This section follows a search among 11 crystals that contain silicon for a Debye temperature of 372.92 K, within 20.00 K, in which the candidates are calculated one at a time with PBE in VASP 6.6.1.

What is known in advance is the mean atomic mass of each candidate, set out below.

```
candidate          mean atomic mass (u)
Ta2NbSi6 (C222)                   69.26
Si3Ge3N8 (R3)                     29.59
PtSi (Pnma)                      111.58
Mg4SiSnO8 (C2/m)                  26.57
PtSi (NiAs type)                 111.58
MoSiC2 (P-4m2)                    37.01
SiC3 (P-4m2)                      16.03
HfPtRuSi2 (I-4m2)                106.16
Si4Ge3Sn (P-43m)                  56.12
Mg8SiGe3 (Pm-3m)                  36.70
SiO2 (P6_222)                     20.03
```

Earlier results for crystals that contain silicon show that those with a higher mean atomic mass mostly have a lower Debye temperature. This guides the choice among the candidates.

1. A first calculation, for SiO2, gives 493.76 K.
2. The value is above the target, and the next candidate is therefore Mg8SiGe3, whose mean atomic mass of 36.70 u is higher. Its result is 464.22 K.
3. To bring the result down, a crystal with a higher mean atomic mass is chosen, namely Si4Ge3Sn at 56.12 u, and it yields 404.79 K.
4. Joining the last two results by a straight line suggests a mean atomic mass of about 66.53 u for the target. Among the crystals not yet calculated, Ta2NbSi6, with 69.26 u, lies nearest, and its result is 569.67 K.
5. With Ta2NbSi6 the result moves away from the target rather than towards it. The mean atomic mass is thus not all that matters, though it still guides the further search. Being too high, this points towards a higher mean atomic mass. The candidate HfPtRuSi2, with a mean atomic mass of 106.16 u, gives 368.77 K.

This is the crystal that was sought, and the search ends here.